Screening crystals of space group Cm for a target effective hole mass

The question is which of 12 crystals of space group Cm reaches an effective hole mass of 0.30 mₑ, within 0.05 mₑ. We answer it by calculating one candidate after the other with PBE in CP2K 2026.2.

For each candidate, the table lists the band gap from earlier calculations.

\begin{tabular}{lr}
\hline
candidate & band gap (eV) \\
\hline
ScAlIn4N6 & 0.684 \\
Al3Ga2Sb2As2P & 0.314 \\
Cd5Se2S3 & 0.726 \\
Zn3CdO4 & 0.321 \\
Y2ScNbO7 & 4.180 \\
TiSiN2O & 2.035 \\
Ga2B3As2N3 & 0.548 \\
AlGaIn2P4 & 1.046 \\
Zn4CdO5 & 0.323 \\
AlGaB4As6 & 0.328 \\
Al3Ga3Sb2As4 & 0.418 \\
Si4Ge5Sn & 0.298 \\
\hline
\end{tabular}

Earlier results for crystals of space group Cm show that those with a larger band gap mostly have a larger effective hole mass. We use this to guide the choice.

Starting with Y2ScNbO7, we obtain 2.66 mₑ. The result is above the target. We therefore try ScAlIn4N6, with a smaller band gap of 0.684 eV, and obtain 0.40 mₑ. A linear estimate from the last two results points to a band gap of about 0.529 eV. Of those left, Ga2B3As2N3 is nearest at 0.548 eV. It gives 0.25 mₑ. This crystal meets the requirement, which completes the search.